For MgGeP2 (I-42d), the biaxial strain in the (100) plane giving a band gap of 2.384 eV, with a tolerance of 0.010 eV, was searched for. The calculations were carried out at the HISS+SOC level using the unnamed code. The accessible settings are restricted to -2, -1, 0 and +1 %, and no runs are possible at any other value.

Initially, 0 % was used, and 2.351 eV was obtained.

The first value lies below the target. To establish which way to proceed, a second run was carried out at -1 %. The result was 2.278 eV.

Since the change moved the result away from the target, the setting was taken to the other side, to +1 %. It yielded 2.419 eV.

No setting is found that meets the tolerance. The results for the neighbouring settings 0 % and +1 % enclose the target of 2.384 eV without reaching it closely enough. The best result, 2.351 eV, is recorded for 0 %. Linear interpolation gives about +0.5 % as the point where the target would be met.